We look for a crystal among 12 films that contain tantalum with a surface energy of 0.825 J/m². A result within 0.100 J/m² counts. Each candidate is calculated on its own with PBEsol in CP2K. The table below lists the mean nearest-neighbour distance of each candidate. These values come from earlier calculations.

\begin{tabular}{lrrr}
\hline
candidate & crystal structure & film & mean nearest-neighbour distance (Å) \\
\hline
Ta2NbC3(001) & Immm & 14.3 Å & 2.17 \\
TaVRu2(110) & P4/mmm & 4.1 Å & 2.52 \\
LaTaO4(010) & P2/c & 17.0 Å & 1.98 \\
TaW(010) & Cmme & 6.9 Å & 2.72 \\
TaGe2(0001) & P6\_222 & 4.5 Å & 2.64 \\
TaAlRu2(110) & P4/mmm & 8.7 Å & 2.59 \\
TaNi2(001) & I4/mmm & 15.6 Å & 2.55 \\
SrTa2O6(10-11) & P-31m & 10.4 Å & 1.97 \\
Ta2O5(010) & Cmmm & 13.1 Å & 1.92 \\
TaNbRu2(110) & P4/mmm & 8.6 Å & 2.63 \\
TaSi2(001) & Fddd & 13.0 Å & 2.56 \\
TaAlO4(001) & P2/c & 4.9 Å & 1.83 \\
\hline
\end{tabular}

The choice was guided by earlier results for films that contain tantalum. In that group, those with a larger mean nearest-neighbour distance mostly have a higher surface energy.

The search begins with TaNi2(001). Its surface energy is 2.851 J/m². The value is too high, so the next crystal needs a smaller mean nearest-neighbour distance. We try Ta2O5(010) (1.92 Å) and get 0.768 J/m². Ta2O5(010) gives 0.768 J/m², which is close enough to 0.825 J/m². The search is finished after two runs.